# Reaching a chosen density in CuPt (R-3m) by adjusting biaxial strain in the (0001) plane

For CuPt (R-3m), we search for the biaxial strain in the (0001) plane that yields a density of 15.131 g/cm³, allowing a deviation of 0.020 g/cm³. Each trial is a calculation with PBE in CP2K. The calculations, however, can only be carried out at -1, -0.5, 0, +0.5 and +1 %, and at no other settings.

Starting at 0 %, we obtain 15.209 g/cm³.

The result up to this point is too high. It is known that stretching a crystal usually lowers its density, so the setting has to be shifted accordingly, and with +0.5 % the calculation gives 15.121 g/cm³.

Since this is within the tolerance, no further runs are needed, and the search ends after two runs.

An interpolation between the runs places the setting for exactly 15.131 g/cm³ at about +0.443 %.